### Tuning the mean nearest-neighbour distance of Zn2Cd4PdPt (Pmm2) by share of Zn replaced by Mg

At which share of Zn replaced by Mg does the mean nearest-neighbour distance of Zn2Cd4PdPt (Pmm2) reach 2.8217 Å, within 0.0020 Å? I answer this question with calculations using PBE in the unnamed code. Calculations are available only at the following settings: 0, 25, 50, 75 and 100 %.

A first calculation at 0 % yields 2.8153 Å.

I began at one end of the range of settings, and the result there was too low. All remaining candidates lie on the opposite side, so the second run uses 25 %. It gives 2.8229 Å. That is close enough to 2.8217 Å, and the search is complete.